Target: a mean nearest-neighbour distance of 1.785 Å for Mg2SiO4 (spinel), within 0.001 Å, to be reached by adjusting the strain along [110] under uniaxial stress. Runs use PBEsol in VASP 6.6.1. Possible settings: -2.4, -1.6, -0.8 and 0 % only.

A first calculation at −1.6 % yields 1.779 Å. Current result too low, and stretching a crystal usually moves its atoms apart, so the search moves to −0.8 %. Result: 1.782 Å. A straight line through the last two runs reaches the target at about 0.00 %. The nearest available setting is 0 %, which gives 1.785 Å. The search ends with this run, as the result lies within the tolerance.